At what biaxial strain in the (001) plane does the density of RhIr (P4/mmm) come to 17.679 g/cm³, give or take 0.020 g/cm³? This search answers the question with vdW-DF-cx calculations run in SIESTA 5.4.2. Runs are available at -2.25, -1.5, -0.75 and 0 % and at no other settings.

Starting at -2.25 %, we get a result of 18.136 g/cm³.

The value obtained so far is too high. Since stretching a crystal usually lowers its density, the next run uses -0.75 %, which gives 17.823 g/cm³.

At 0 %, the available setting closest to the linear estimate of -0.06 % from the last two runs, the result is 17.668 g/cm³.

This is within the tolerance, so the search is complete.